Share of N replaced by C as a means of setting the lattice parameter b of HfN (rock salt)

This study identifies, by calculation, the share of N replaced by C required for the lattice parameter b of HfN (rock salt) to equal 3.21 Å within 0.01 Å. All runs use PBE as implemented in Quantum ESPRESSO. The search is restricted to the discrete settings 0, 33.3, 66.7 and 100 %.

A first run is performed at 33.3 % and gives 3.24 Å.

With the result too high and only one point available, the trend cannot be inferred, so we also calculate at 100 %, obtaining 3.29 Å.

Since the last step led away from the target, the search moves to the other side, at 0 %, where the value is 3.21 Å.

As this matches 3.21 Å within the tolerance, the procedure is complete after three runs.